Screening crystals that contain phosphorus for a target band gap

To find a band gap of 2.402 eV within 0.100 eV among 11 crystals that contain phosphorus, candidates are calculated one at a time with G0W0@PBEsol in VASP 6.6.1. The structures had been relaxed with PBEsol before these calculations. Each candidate's mean atomic mass, already known, is listed in the table.

```
candidate,structure,mean atomic mass (u)
Al2SbP,R3m,51.7
Al4As3P,Pmm2,45.5
LiMgP,half-Heusler,20.7
RuP2,Pnnm,54.3
Ca3PCl3,Pm-3m,36.8
LiPN2,I-42d,16.5
Al4AsP3,P-43m,34.5
Ga4As3P,Pm,66.8
Ga2AsP,Pmn2_1,61.3
In4AsP3,Amm2,78.4
AlGa2As2P,Imm2,57.9
```

Earlier results for crystals that contain phosphorus show that those with a higher mean atomic mass mostly have a smaller band gap, which guides the choice.

The first candidate, In4AsP3, gives 0.807 eV. Too low. The next candidate has a lower mean atomic mass: RuP2, at 54.3 u, gives 0.686 eV. The result for RuP2 moved away from the target, against the rule of thumb, so the mean atomic mass is not all that counts. The search continues. Being too low, the result calls for a lower mean atomic mass. Al4AsP3, with 34.5 u, gives 1.874 eV. The straight line through the last two results reaches the target near a mean atomic mass of 25.7 u. The nearest candidate left is LiMgP (20.7 u), with 2.357 eV. It is thus the crystal sought, identified after four runs.